Adjustment of pressure to obtain a prescribed lattice parameter a for Co2Ir (CdI2 type)

It is to be determined at which pressure the lattice parameter a of Co2Ir (CdI2 type) reaches 2.636 Å, within 0.003 Å. This is answered by calculations with MACE-MPA-0 in MACE. No setting other than 0, 5, 10 and 20 GPa can be used in a run.

Starting at 20 GPa, the first result is 2.585 Å.
So far the result is too low. It is known that pressure usually shortens the lattice parameters. The search is therefore moved to 10 GPa, and 2.608 Å is obtained.
A straight line through the last two runs reaches the target at about -2.2 GPa. The nearest available setting, 0 GPa, is used next and gives 2.636 Å.
The search therefore ends, the target of 2.636 Å having been reached within the tolerance after three runs.